The aim is to find the biaxial strain in its plane at which InBiSb2Te6 (single layer) has a mean nearest-neighbour distance of 3.000 Å, to within 0.001 Å. The runs use PBEsol in VASP 6.6.1. Only the settings -1.2, 0, +1.2 and +2.4 % are available, so the search is limited to these values.

The first run, at 0 %, gives 2.983 Å. Because stretching a crystal usually moves its atoms apart and the current value is too low, the next setting to try is +1.2 %. This yields 2.992 Å.

From the last two runs, a linear estimate points to +2.3 %. Rounding to the nearest available setting, we run at +2.4 % and obtain 2.999 Å. That result is close enough to the target of 3.000 Å, and we stop after three runs.